**Density of states near the Fermi level of TiPt3 (Cu3Au type) as a function of thickness of a film with (111) faces: locating a target value**

For TiPt3 (Cu3Au type), the thickness of a film with (111) faces is sought at which the density of states near the Fermi level equals 0.67 states/eV per atom within 0.01 states/eV per atom. The search uses PBEsol as implemented in GPAW. The available runs are restricted to 6.8, 9, 11.3 and 13.5 Å.

Starting at 13.5 Å yields 0.39 states/eV per atom. The first run was made at one end of the range of settings, and its value came out too low. Only settings on one side of it therefore remain, so 9 Å was run next, giving 0.50 states/eV per atom. The last step went the right way but not far enough, so the next run is at 6.8 Å, further on. It gives 0.66 states/eV per atom. The target is reached to within tolerance, and the search ends.